My question here is simple: what pressure brings the lattice parameter b of BaZr2PbO6 (Amm2) to 5.79 Å, give or take 0.01 Å? To find out, I ran PBEsol calculations in CP2K. The settings available to me were limited to 0, 3, 6, 9 and 12 GPa.

My first run, at 0 GPa, gives 5.91 Å.

So far the value was too high. It is well established that pressure usually shortens the lattice parameters, so the next setting to try was 3 GPa, and it gave 5.88 Å.

A straight line through the last two runs reaches the target at about 12.0 GPa. The nearest setting available is 12 GPa, and it gives 5.79 Å.

That is close enough to the target of 5.79 Å, so the search ends after three runs.